# Finding a crystal with a given defect formation energy among point defects in crystals that contain zinc

Which crystal has a defect formation energy of 4.790 eV, within 0.200 eV? There are 12 point defects in crystals that contain zinc to choose from. We calculate the defect formation energy for one at a time, with MACE-MPA-0+D3(BJ) in MACE. Start with what is known. Earlier calculations give the following outward shifts of the neighbours for the candidates.

| candidate | crystal structure | defect | mean outward shift of neighbours (Å) |
|---|---|---|---|
| ZnIn4CdO8 | F-43m | O vacancy (next to 1 Cd and 3 In), cell of 27 atoms | −0.15 |
| MgZnCdO3 | P3m1 | O vacancy (next to 1 Mg and 3 Zn), cell of 23 atoms | −0.04 |
| Zn3Cd2PbSe6 | Cm | Cd vacancy (site 1 of 2), cell of 35 atoms | −0.29 |
| MgZn2O3 | Cm | Mg-on-Zn antisite (site 3 of 4), cell of 36 atoms | −0.02 |
| MgZnSi2O6 | R3 | Mg vacancy, cell of 39 atoms | 0.05 |
| ZnGeN2 | R3m | Ge vacancy, −0.8% biaxial strain in the (0001) plane, cell of 27 atoms | 0.31 |
| Mg2ZnCdO4 | Cm | O vacancy (site 6 of 8), cell of 31 atoms | 0.00 |
| Cu2ZnSnS4 | I-42m | Cu-on-Sn antisite, cell of 32 atoms | −0.17 |
| ZnGeAs2 | I-42d | Ge vacancy, cell of 31 atoms | −0.41 |
| ZnCdH4O4 | P2/m | O vacancy (3-fold site), cell of 29 atoms | −0.92 |
| Mg3ZnSi4N8 | P1 | N vacancy (site 2 of 8), cell of 31 atoms | −0.07 |
| MgZnSn2O6 | R3 | Sn vacancy (site 1 of 2), cell of 39 atoms | 0.20 |

What do earlier results tell us? For point defects in crystals that contain zinc, the defect formation energy is mostly higher when the outward shift of the neighbours is larger. We pick candidates with this in mind. First we calculate the O vacancy in ZnCdH4O4. This gives 3.628 eV. The value falls short of the target. Next is the Ge vacancy in ZnGeAs2, with a larger outward shift of the neighbours, namely −0.41 Å. The calculation gives 2.323 eV. For the Ge vacancy in ZnGeAs2 the value moved the wrong way. The rule of thumb fails here. The outward shift of the neighbours alone does not decide the result. We continue. We are too low. A crystal with a larger outward shift of the neighbours should help. The O vacancy in ZnIn4CdO8 has −0.15 Å and gives 4.356 eV. A straight line through the last two results puts the target at an outward shift of the neighbours of about −0.09 Å. Of the crystals left, the N vacancy in Mg3ZnSi4N8 comes nearest, with −0.07 Å. It gives 4.714 eV. The search ends here, since this crystal is the one we looked for.